Find the share of Ba replaced by Sr for which the density of BaSnO3 (cubic perovskite) equals 6.353 g/cm³, within 0.040 g/cm³. The calculations use PBE and run in VASP 6.6.1. A calculation is possible at 0, 33.3, 66.7 and 100 %, but at no other setting.

At 33.3 %, the first calculation gives 6.647 g/cm³. We are too high, but one run cannot show the way. The next run is at 66.7 %. It gives 6.365 g/cm³. The target of 6.353 g/cm³ is reached within the tolerance. The search ends after two runs.